This page records a search for the pressure that brings the lattice parameter c of MgZnO2 (P3m1) to 5.248 Å (tolerance 0.010 Å), using MACE-MPA-0 as implemented in MACE. Runs can be carried out at 0, 5, 10 and 15 GPa and at no other settings.

The value obtained at 5 GPa, the starting point, is 5.159 Å.

So far the value is too low. It is known that pressure usually shortens the lattice parameters. The search therefore continues with 0 GPa, and the result is 5.243 Å. This value meets the target within the tolerance, and the search is therefore complete.